**Looking through crystals that contain lithium for a set value of mean nearest-neighbour distance**

Runs with PBE+D4 in VASP are made on 14 crystals that contain lithium, one candidate at a time, to find one with a mean nearest-neighbour distance of 3.2621 Å to within 0.0500 Å. The mean atomic mass is available for all the candidates, as follows.

```
candidate,structure,mean atomic mass (u)
LiHO,P4/nmm,8
RbLi2Sb,Heusler,55
LiAlO2,R-3m,16
Li3N,P6_3/mmc,9
CsLi2Sb,Heusler,67
Li6Br3N,Fm-3m,30
LiZn,Fd-3m,36
Li2ZnAl,F-43m,27
LiAl,Fd-3m,17
Li2ZnAl,Pmma,27
Li2CuSb,Heusler,50
Li2MgO2,P-3m1,14
LiAgBrCl,P3m1,58
LiHgB2C2,P-3m1,42
```

Among crystals that contain lithium, a higher mean atomic mass has mostly gone with a larger mean nearest-neighbour distance in earlier results. The search uses this as a guide.

Starting with Li2MgO2: 1.9635 Å. As the result is below the target, the next candidate should have a higher mean atomic mass. LiAgBrCl, at 58 u, comes out at 2.5259 Å. That is too low, so a crystal with a higher mean atomic mass is next: CsLi2Sb, whose mean atomic mass is 67 u. It gives 3.2952 Å. That matches the target of 3.2621 Å. Search closed after three runs.